This search looks for the biaxial strain in the (100) plane that gives Zr2TiGeO8 (Cm) a mean nearest-neighbour distance of 1.896 Å, allowing 0.001 Å. All runs are done in SIESTA 5.4.2 with LDA. The settings at which a run can be performed are 0, +1, +2 and +3 %, and no intermediate values are available.

A first calculation at 0 % gives 1.886 Å. So far the result is too low. It is known that stretching a crystal usually moves its atoms apart. The next setting is therefore +2 %, and it yields 1.893 Å. Fitting a straight line to the last two results puts the target near +2.9 %. The run is made at +3 %, the nearest available setting, and gives 1.896 Å. This is within the tolerance of the target, and the search stops after three runs.